### Al7Sb2As2P3 (R3m): which biaxial strain in the (0001) plane gave the density we were after

The question was at which biaxial strain in the (0001) plane the density of Al7Sb2As2P3 (R3m) would reach 3.484 g/cm³, within 0.010 g/cm³, and we answered it with r2SCAN calculations in VASP. Only the settings -4.5, -3, -1.5 and 0 % are admissible for the calculations.

The first run, at 0 %, gave 3.399 g/cm³.

At this point the value was too low. We knew that stretching a crystal usually lowers its density, so we moved to −3 %, which gave 3.558 g/cm³.

We drew a straight line through the last two points, which hit the target near −1.6 %. We ran at −1.5 %, the closest setting we had, and got 3.477 g/cm³.

That was within the tolerance, so we stopped there.